# Selecting from crystals of space group Pm that contain carbon by formation energy

The goal is a formation energy of 0.3058 eV/atom, within 0.0500 eV/atom. We test 9 crystals of space group Pm that contain carbon one by one, using PBE in SIESTA 5.4.2. Earlier calculations give the volume per atom of each candidate:

| candidate | volume per atom (Å³) |
|---|---|
| Si5Sn2C | 21.0 |
| Ta4Ge3C | 16.6 |
| Nb3GeSnC3 | 17.6 |
| TaNb4C2N3 | 11.2 |
| Ge3Sn4C | 27.0 |
| Ti4Ge3C | 17.3 |
| Ti4AlSiC2 | 13.5 |
| LiAgCO3 | 12.2 |
| Ti4GeSn2C | 19.3 |

Earlier results for crystals of space group Pm that contain carbon show that a larger volume per atom mostly goes with a higher formation energy. This guides the choice. We start with Ti4AlSiC2. It gives -0.6514 eV/atom. Since the value is too low, we try Si5Sn2C. Its volume per atom of 21.0 Å³ is larger. The result is 0.3398 eV/atom. The tolerance is met. The search is complete after two runs.